The aim is to find the shear strain between [0001] and [1-100] at which Ru (hcp) has a mean nearest-neighbour distance of 2.6584 Å (tolerance 0.0020 Å). Calculations were run with GFN1-xTB in tblite 0.8.0. The available settings are limited to 0, +1.12, +2.25 and +3.38 %.

The first run, at +3.38 %, gives 2.6454 Å. An undershoot at the very first run, which used the outermost setting, leaves a single direction open. Moving one step in that direction, to +1.12 %, gives 2.6717 Å. The last two runs, joined by a straight line, point to about +2.3 %. Taking the nearest available setting, +2.25 %, gives 2.6581 Å. That lies close enough to 2.6584 Å, and the search stops after three runs.

All of the runs described above are given in the following table, in the order in which they were made.

| strain (%) | mean nearest-neighbour distance (Å) |
|---|---|
| 3.38 | 2.6454 |
| 1.12 | 2.6717 |
| 2.25 | 2.6581 |